**Determination of the pressure that gave YB6 (Pm-3m) the wanted density**

The objective was a density of 3.834 g/cm³ (tolerance 0.010 g/cm³) for YB6 (Pm-3m), adjusted through the pressure. Runs were done in the unnamed plane-wave code with r2SCAN. The calculations could be set up at 0, 2.5, 5, 7.5 and 10 GPa and at no other settings.

The first run, at 0 GPa, gave 3.734 g/cm³.

The last result was too low. The next setting, 5 GPa, was chosen on the side indicated by the fact that pressure raises the density. It gave 3.834 g/cm³.

The result met the target of 3.834 g/cm³ within the tolerance, so no further runs were made.